# Tuning the transverse strain of Si2GeC (R3m) by strain along [0001] under uniaxial stress

For Si2GeC (R3m), the strain along [0001] under uniaxial stress is varied until the transverse strain is within 0.1 % of 0.5 %. The runs use r2SCAN+rVV10 in the unnamed code. The available settings are limited to -3, -1.5, +1.5 and +3 %.

At -3 %, the first calculation gives 1.0 %.

So far the result is too high. It is known that a crystal that is stretched in one direction usually shrinks across it. This points to -1.5 % as the next setting, and it gives 0.5 %.

This meets the target within the tolerance. The search ends after two runs.